This example asks at which strain along [111] under uniaxial stress the band gap of BaSnO3 (cubic perovskite) equals 0.86 eV, to within 0.01 eV. We answer it by calculations in FLEUR MaX-R8.1 with PBE. The crystal structures were relaxed beforehand with PBEsol, a different method from the one used for these values. Calculations are available only at the following settings: -1, -0.5, 0, +0.5 and +1 %.

Our starting point is -0.5 %, which gives 0.92 eV. The result is too high, but one run says nothing about the direction. A second run at -1 % gives 0.94 eV. A linear estimate from the last two runs puts the target at about +1.00 %. The nearest setting we can use is +1 %, and it gives 0.82 eV. From a straight line through the two most recent results, the target lies at about +0.33 %. So the next run is at +0.5 %, the nearest available setting. It gives 0.86 eV. That is close enough to 0.86 eV, and the search stops after four runs.